Candidate by candidate, PBE calculations in Quantum ESPRESSO test 11 crystals that contain titanium for a density within 0.10 g/cm³ of 5.08 g/cm³.

The mean atomic mass of every candidate is already known, as the table below lists.

```
candidate  structure  mean atomic mass (u)
TiC         P6_3/mmc                  29.9
TiSi3O8           P3                  21.7
Hf5Ti3C4        P3m1                  90.3
TiSi4GeN8        I-4                  24.6
Ti2ZnNiO6         R3                  31.6
Ti4VCN4          R3m                  31.0
Ti2AlCu         P3m1                  46.6
TiVO4          I-4m2                  27.1
TiMoN2           P-6                  43.0
KLaTi2O6        Amm2                  37.0
Ti2Nb5          C2/m                  80.0
```

Among crystals that contain titanium, a higher mean atomic mass mostly goes with a higher density, according to earlier results. The search uses this to pick its next candidate.

1. For TiMoN2, the first candidate, the calculation returns 6.73 g/cm³.
2. Too high. We turn to TiSi4GeN8, whose mean atomic mass is lower at 24.6 u, and obtain 3.87 g/cm³.
3. A straight line through the last two results puts the target at a mean atomic mass of about 32.4 u. Of the remaining candidates, Ti2ZnNiO6 comes nearest with 31.6 u, and it gives 5.03 g/cm³.

The result meets the target of 5.08 g/cm³, so this crystal is the answer.